### Selection among crystals of space group P-6m2 of a crystal with a prescribed volume per atom

The following question is considered: which of 10 crystals of space group P-6m2 has a volume per atom of 10.385 Å³, within 0.300 Å³? The volume per atom is obtained with MS2 in VASP, one candidate after another.

The table below lists the known mean atomic mass of each candidate.

| candidate | mean atomic mass (u) |
|---|---|
| Y2GaInO6 | 46 |
| Pt3Ru3W2 | 157 |
| Al3WN4 | 40 |
| W5MoN6 | 92 |
| Al3Ru3W2 | 94 |
| In3I2Br | 113 |
| TiMo3N4 | 49 |
| TiNbN2 | 42 |
| TaNbN2 | 75 |
| Nb4Sb2O | 90 |

Earlier results for crystals of space group P-6m2 show that those with a higher mean atomic mass mostly have a larger volume per atom. This is used to guide the choice of candidates.

The calculation is first performed for Al3WN4, yielding a volume per atom of 8.878 Å³. A crystal with a higher mean atomic mass is needed because the last value is too low. The choice falls on Y2GaInO6 (mean atomic mass 46 u), which gives 13.272 Å³. Since the value exceeds the target, a candidate with a lower mean atomic mass is chosen, namely TiNbN2 (42 u). The calculation yields 10.252 Å³. The target of 10.385 Å³ is met within the tolerance, and the search among the crystals ends here.